Goal: find a crystal among 14 crystals that contain sodium with a minimum direct gap of 5.30 eV ± 0.10 eV. Each candidate gets its own LDA run in GPAW. The table lists the mean nearest-neighbour distance of each candidate, known from previous calculations.

| candidate | structure | mean nearest-neighbour distance (Å) |
|---|---|---|
| Na3Sb | P6_3/mmc | 3.05 |
| NaNbS2 | P6_3/mmc | 2.54 |
| Na2SO4 | Fddd | 1.71 |
| Na2Bi2Se3S | Imm2 | 2.84 |
| NaLaSn2O6 | Fm-3m | 2.15 |
| NaLuS2 | R-3m | 2.69 |
| NaLi2Bi | Heusler | 2.95 |
| NaTi2BiO6 | P4mm | 1.95 |
| NaS | P6_3/mmc | 2.48 |
| NaCuS | P4/nmm | 2.52 |
| NaNbO3 | cubic perovskite | 2.11 |
| NaTaN2 | R-3m | 2.18 |
| NaScS2 | R-3m | 2.61 |
| NaSnN | P6_3mc | 2.26 |

The choice leans on earlier results for crystals that contain sodium, where a larger mean nearest-neighbour distance has mostly meant a smaller minimum direct gap.

I started with NaTaN2, which gives a minimum direct gap of 1.88 eV.

The result is below the target, so the next candidate should have a smaller mean nearest-neighbour distance. NaTi2BiO6 has 1.95 Å and comes out at 2.44 eV.

Too low. Going to a smaller mean nearest-neighbour distance, I picked Na2SO4 (1.71 Å), which gives 5.29 eV.

This crystal fits the target of 5.30 eV. The search ends here.